**Finding the biaxial strain in the (0001) plane that gives Ba2SrZr2SnO9 (P3m1) its desired density**

At which biaxial strain in the (0001) plane does the density of Ba2SrZr2SnO9 (P3m1) reach 6.05 g/cm³, within 0.02 g/cm³? Calculations with PBE in VASP 6.6.1 are used to answer this question. Calculations are available only at the following settings: -2, -1, 0, +1 and +2 %.

Starting at +1 % gives a value of 5.97 g/cm³. It is well established that stretching a crystal usually lowers its density. As the current result was too low, the setting 0 % was the sensible next choice, and it returned 6.05 g/cm³. With this result inside the tolerance, the search is complete after two runs.